The target is an elastic constant C33 of 272.11 GPa, within 20.00 GPa, and the candidates are 15 crystals that contain niobium. Calculations with PBEsol in VASP are run for one of them at a time. For each candidate the volume per atom is known from earlier calculations, and the values are as follows.

<table>
<tr><th>candidate</th><th>structure</th><th>volume per atom (Å³)</th></tr>
<tr><td>TaNbSi2</td><td>P4/mmm</td><td>16.581</td></tr>
<tr><td>HfNbGe2</td><td>P4/mmm</td><td>18.389</td></tr>
<tr><td>Ta2Nb</td><td>CdI2 type</td><td>17.614</td></tr>
<tr><td>ZrTiNbN3</td><td>I4mm</td><td>10.619</td></tr>
<tr><td>BaNaNb2O6</td><td>P4/mmm</td><td>12.912</td></tr>
<tr><td>NbAs2</td><td>I4/mmm</td><td>16.329</td></tr>
<tr><td>Ta3Nb2</td><td>I4/mmm</td><td>17.600</td></tr>
<tr><td>Nb2Ru</td><td>I4/mmm</td><td>16.146</td></tr>
<tr><td>TiTaNbC3</td><td>I4mm</td><td>10.666</td></tr>
<tr><td>NbMo2CN2</td><td>P3m1</td><td>10.277</td></tr>
<tr><td>NbRu</td><td>P4/mmm</td><td>15.449</td></tr>
<tr><td>TiNbCo6</td><td>P-6m2</td><td>11.255</td></tr>
<tr><td>TiNbC2</td><td>P-3m1</td><td>11.074</td></tr>
<tr><td>HfNbO4</td><td>P-4m2</td><td>10.536</td></tr>
<tr><td>TiNb2N3</td><td>P-6m2</td><td>10.279</td></tr>
</table>

Among crystals that contain niobium, a larger volume per atom has mostly gone with a lower elastic constant C33 in earlier results. We use this to decide which candidate to try. The search begins with HfNbO4, whose elastic constant C33 turns out to be 328.11 GPa. Since the value is too high, we pick a candidate with a larger volume per atom. That is TiNbC2, at 11.074 Å³, which yields 658.81 GPa. TiNbC2 did not behave as the rule of thumb predicts, since its result moved away from the target. So the volume per atom is not everything, and we continue. We are above the target, so we move to a larger volume per atom and take Ta2Nb (17.614 Å³). The result is 287.63 GPa. This is the crystal we were looking for, and the search ends here.